Calculations with PBEsol, run in VASP 6.6.1, are used to locate the biaxial strain in the (001) plane at which the density of TiTaW2Mo4 (P4/mmm) comes to 12.77 g/cm³, with a tolerance of 0.02 g/cm³. Calculations are available at 0, +0.75, +1.5 and +2.25 % and at no other settings.

The first run, at 0 %, gives 13.02 g/cm³. The value so far is too high. Since stretching a crystal usually lowers its density, the next setting is +1.5 %, which gives 12.77 g/cm³. With this result inside the tolerance, the search stops here, having taken two runs.